Target: a mean nearest-neighbour distance of 1.956 Å, within 0.010 Å. Candidates: 11 crystals of space group P31m that contain nitrogen. Each is calculated with SevenNet-0 in SevenNet 0.13.0, one at a time.

The mean atomic mass of each candidate is already known. It is listed below.

| candidate | mean atomic mass (u) |
|---|---|
| GaIn5As2N4 | 70.8 |
| Ga6AsN5 | 46.9 |
| Sc6Al3Ga2BN12 | 27.9 |
| Sc6Al3GaB2N12 | 25.4 |
| HfWN | 125.4 |
| Ta4CN | 125.0 |
| YSc3Ga3In2N9 | 43.8 |
| Al3GaIn2P5N | 45.8 |
| YSc3In2B3N9 | 34.0 |
| TaNb5C3N3 | 60.3 |
| Al3GaIn2N6 | 38.7 |

Earlier data on crystals of space group P31m that contain nitrogen show a trend. A higher mean atomic mass mostly comes with a larger mean nearest-neighbour distance.

YSc3In2B3N9 is calculated first. The mean nearest-neighbour distance is 1.839 Å. To bring the value up, a crystal with a higher mean atomic mass is chosen. This is TaNb5C3N3 (60.3 u), which gives 2.203 Å. From a straight line through the last two points, the target lies near a mean atomic mass of 42.5 u. We take YSc3Ga3In2N9, at 43.8 u, and get 2.192 Å. The result exceeds the target. We move to Al3GaIn2N6, with a lower mean atomic mass of 38.7 u, and get 1.959 Å. This is the crystal sought. The search ends after four runs.